# Adjusting biaxial strain in the (001) plane to reach a target volume per atom for Mg2ScGa3O8 (Cm)

Calculations with PBE in VASP 6.6.1 are used to find the biaxial strain in the (001) plane that gives Mg2ScGa3O8 (Cm) a volume per atom of 11.42 Å³, with a tolerance of 0.02 Å³. Runs are available at -1.5, -0.75, 0, +0.75 and +1.5 % and at no intermediate or further settings.

The first run, at 0 %, gives 11.33 Å³. Because stretching a crystal usually gives it more volume, a value that is too low indicates which side to search. The next setting was +1.5 %, and the result was 11.49 Å³.

A linear estimate based on the last two runs gives +0.84 %. This is rounded to the nearest available setting, +0.75 %, which gives 11.41 Å³. The result is within the tolerance, which ends the search. In total, three runs were needed.